**Screening crystals of space group R-3m for a target transverse speed of sound**

Target: a transverse speed of sound of 2.98 km/s, within 0.10 km/s. Candidates: 9 crystals of space group R-3m. Method: PET-OMat-S in UPET 0.3.1, one candidate at a time. The table lists the mean atomic mass of each candidate. These values are already known.

```
candidate,mean atomic mass (u)
Ag2PSe,81.4
NiO,37.3
Sc4GaN5,32.0
FeRu,78.5
ErNbC2,71.0
Ti2SiC,34.0
In2SN,68.9
HgPSe2,97.4
LiAlS2,24.5
```

Earlier results for crystals of space group R-3m show that those with a higher mean atomic mass mostly have a lower transverse speed of sound. This guides the choice.

The search begins with Ag2PSe, which gives 1.58 km/s. The result is below the target. Next is Ti2SiC, whose mean atomic mass is lower, at 34.0 u. It gives 4.36 km/s. Too high. We pick a candidate with a higher mean atomic mass, In2SN (68.9 u). The result is 2.54 km/s. This is too low. So a crystal with a lower mean atomic mass is next: NiO, with 37.3 u. It gives 3.70 km/s. The search ends without a match. Based on the results so far and the search rule, the wanted crystal should have a mean atomic mass between 37.3 u and 68.9 u. No untried candidate has a mean atomic mass in that range. The closest result was for In2SN, with 2.54 km/s.